A search over strain along [001] under uniaxial stress for a chosen mean nearest-neighbour distance of SiC (zinc blende)

To find the strain along [001] under uniaxial stress at which SiC (zinc blende) had a mean nearest-neighbour distance of 1.8892 Å, within 0.0007 Å, a series of PBEsol calculations was run in SIESTA. Runs could be performed only at -2.4, -1.2, 0, +1.2 and +2.4 %.

The first run, at 0 %, gave 1.8963 Å.

The result up to this point had been too high. As stretching a crystal usually moves its atoms apart, −1.2 % lay on the side that should correct this, and it gave 1.8927 Å.

Drawing a straight line through the last two results placed the target near −2.4 %. The closest setting available was −2.4 %, and it gave 1.8895 Å.

The search was therefore finished, having reached 1.8892 Å within the tolerance.

Each run described above appears in the table below, ordered by when it was made.

```
strain (%),mean nearest-neighbour distance (Å)
0,1.8963
-1.2,1.8927
-2.4,1.8895
```